Sought: the strain along [100] under uniaxial stress at which the minimum direct gap of SiO2 (rutile) reaches 5.11 eV, within 0.01 eV. This is answered by calculations with PBE in VASP. Only the settings -1.6, -0.8, 0, +0.8 and +1.6 % can be used for runs.

At +0.8 %, the first result is 4.98 eV. This lies below the target. For a second point, the run at +1.6 % gives 4.94 eV. A straight line through the two latest results meets the target at about −1.80 %. The setting −1.6 % is taken as nearest and gives 5.11 eV. The target of 5.11 eV is met within the tolerance. The search is complete after three runs.